We want the minimum optical phonon frequency of TeO3 (R-3c) to come to 228.9 cm⁻¹, give or take 0.6 cm⁻¹, by changing the strain along [0001] under uniaxial stress. Each run is a calculation with r2SCAN in VASP. Only the following settings are available for runs: -1.5, 0, +1.5 and +3 %.

A first calculation at −1.5 % yields 232.1 cm⁻¹. The result at the extreme setting exceeds the target, which leaves settings on a single side. Of these, 0 % is the next to run, and it returns 228.9 cm⁻¹. This result is close enough to the target of 228.9 cm⁻¹, and we stop here after two runs.